The target is an effective electron mass of 0.94 mₑ with a tolerance of 0.03 mₑ, among 14 crystals of two elements. Calculations use PBEsol in VASP, one candidate at a time.

Earlier calculations give the minimum direct gap of each candidate:

```
candidate          minimum direct gap (eV)
B6Bi (R-3m)                           1.06
NaSb (P2_1/c)                         0.59
Cs3Bi (Fm-3m)                         0.82
P2Se5 (Fdd2)                          0.52
RbO (Immm)                            1.92
Si5Sn3 (P-43m)                        0.53
Sn3As4 (P-43m)                        0.67
GeC (zinc blende)                     3.41
CO2 (C2/c)                            7.15
CaC2 (I4/mmm)                         2.17
Na3P (P6_3/mmc)                       0.44
NaN3 (R-3m)                           4.42
ZnS (wurtzite)                        2.15
Al2Se3 (R3)                           1.14
```

Earlier calculations on crystals of two elements show minimum direct gaps and effective electron masses rising mostly together: a larger minimum direct gap tends to come with a larger effective electron mass. The search relies on this.

1. The first candidate is Si5Sn3, with an effective electron mass of 0.17 mₑ.
2. The last result is below the target, so GeC follows, whose minimum direct gap of 3.41 eV is larger. It yields 0.32 mₑ.
3. The value is too low. Moving to a larger minimum direct gap, we take CO2, whose minimum direct gap is 7.15 eV, and obtain 0.96 mₑ.

With this result, the crystal fits the target of 0.94 mₑ, and no further candidates are needed. The search took three runs.